## Screening crystals that contain gallium for a wanted value of density

Here I look among 9 crystals that contain gallium for one with a density of 4.290 g/cm³ within 0.030 g/cm³, calculating each candidate in turn with GFN1-xTB in tblite. Known in advance is the mean atomic mass of each candidate, as follows.

```
candidate	structure	mean atomic mass (u)
AlGaInAs3	Cm	73
AlGaIn2AsP3	R3m	62
Al2Ga2InAs4P	Cm	64
Ga2InAsP2	P3m1	65
Al2GaIn4P7	R3m	57
AlGa4As3P2	R3m	59
Al4GaInAs6	C222	62
Al2Ga3As4P	Cm	59
GaAlP2	Ima2	40
```

I choose using a trend from earlier results for crystals that contain gallium: where the mean atomic mass is higher, the density is mostly higher as well. I start with Al4GaInAs6, whose density comes out as 4.538 g/cm³. To bring the value down I need a lower mean atomic mass, so I calculate AlGa4As3P2 (59 u) and find 4.293 g/cm³. Answer: AlGa4As3P2. Its value of 4.293 g/cm³ meets the target after two runs.